Which of 16 crystals that contain sulfur has a density of 8.67 g/cm³, within 0.20 g/cm³? The density is calculated with GFN1-xTB in tblite, one candidate at a time. The search is guided by the mean atomic mass, which is known for all candidates:

\begin{tabular}{lr}
\hline
candidate & mean atomic mass (u) \\
\hline
W2SeS3 (Cm) & 90.47 \\
VW3Se2S6 (Imm2) & 79.40 \\
Ti2SeS (Imm2) & 51.69 \\
W4SeS7 (Pm) & 86.56 \\
TiW3Se2S6 (Imm2) & 79.14 \\
NbW3S8 (P-6m2) & 75.08 \\
Nb2Mo2Se5S (Pm) & 80.46 \\
W4TeS7 (Cm) & 90.62 \\
WMoSeS3 (P3m1) & 75.82 \\
W2Se3S (Cm) & 106.11 \\
NbMo3Se2S6 (Pm) & 60.92 \\
ZrSeS (Cm) & 67.42 \\
ZrW3Se4S4 (P3m1) & 90.57 \\
W3MoSeS7 (P3m1) & 79.24 \\
WS2 (P6\_3/mmc) & 82.65 \\
WSeS (P-6m2) & 98.29 \\
\hline
\end{tabular}

For crystals that contain sulfur, earlier results indicate that a higher mean atomic mass mostly goes with a higher density. The search uses this relation.

For W2Se3S, chosen first, the result is 9.66 g/cm³. The value is too high. Moving to a lower mean atomic mass, we calculate WSeS, whose mean atomic mass is 98.29 u, and obtain 9.14 g/cm³. Joining the last two results by a straight line gives a mean atomic mass of about 91.22 u for the target. Among those left, W4TeS7 is closest, at 90.62 u, and it gives 8.63 g/cm³. This crystal is the one sought, and the search ends.